Here, 9 crystals with the rock-salt structure are candidates, and the task is to find one whose maximum zone-centre phonon frequency without LO shift is 186.6 cm⁻¹, within 10.0 cm⁻¹. Maximum zone-centre phonon frequency without LO shift is calculated for each in turn with PET-OMAD-S in UPET 0.3.1. Values of the mean nearest-neighbour distance from earlier calculations are collected below for all candidates.

| candidate | mean nearest-neighbour distance (Å) |
|---|---|
| ZrSb | 2.8874 |
| ScS | 2.5725 |
| SrS | 2.9848 |
| LiCl | 2.5320 |
| ScP | 2.6231 |
| SnAs | 2.8553 |
| SnBi | 3.1292 |
| SnSb | 3.0411 |
| VSi | 2.4148 |

In earlier results for crystals with the rock-salt structure, crystals with a larger mean nearest-neighbour distance mostly show a lower maximum zone-centre phonon frequency without LO shift, and the candidates are chosen accordingly. Starting with SnSb, the maximum zone-centre phonon frequency without LO shift comes out as 82.9 cm⁻¹. Too low. Next comes ZrSb, whose mean nearest-neighbour distance is smaller at 2.8874 Å, and it gives 210.5 cm⁻¹. SrS follows, as its mean nearest-neighbour distance of 2.9848 Å is larger and the last result was too high. The result is 182.6 cm⁻¹. This is within the tolerance of the target, so this crystal is the one sought.